Among 12 crystals that contain palladium, one with a mean nearest-neighbour distance of 2.66 Å is wanted, to within 0.02 Å. The mean nearest-neighbour distance is obtained for each candidate in turn with PBEsol, using VASP. The mean atomic mass of each candidate is already known and is listed below.

| candidate | structure | mean atomic mass (u) |
|---|---|---|
| Cu2Ag3PdSn2 | Pm | 99.32 |
| CoNiPd2Si4 | P2_1/m | 55.35 |
| Ni3Pd | Fm-3m | 70.62 |
| Pd3Si2 | P-6m2 | 75.09 |
| NiPdSi2 | P2_1 | 55.32 |
| Ti2NbVPdSi3 | Pmmm | 53.78 |
| Ag2PdPbO4 | I-4m2 | 74.17 |
| CaAuPdSi2 | I-4m2 | 79.93 |
| Co4NiPdS8 | F-43m | 46.95 |
| TiPd3 | Cu3Au type | 91.78 |
| Pd4Pt2Si3 | Amm2 | 100.01 |
| AlAg2Pd | F-43m | 87.29 |

Earlier results for crystals that contain palladium show that those with a higher mean atomic mass mostly have a larger mean nearest-neighbour distance. This trend, which holds for crystals that contain palladium, guides the choice of candidates.

The first candidate is CoNiPd2Si4, with a mean nearest-neighbour distance of 2.36 Å. The value is too low. A crystal with a higher mean atomic mass is taken next, TiPd3 (91.78 u), and gives 2.73 Å. Joining the last two results by a straight line gives a mean atomic mass of about 84.89 u for the target. AlAg2Pd, with 87.29 u, is the closest of those remaining and gives 2.72 Å. Too high, so the search moves to a lower mean atomic mass. CaAuPdSi2, at 79.93 u, yields 2.57 Å. The search ends here without a result. By the rule applied and the data gathered, the mean atomic mass of the wanted crystal ought to lie between 79.93 u and 87.29 u. No remaining candidate has a value in this window. The closest approach was 2.72 Å, for AlAg2Pd.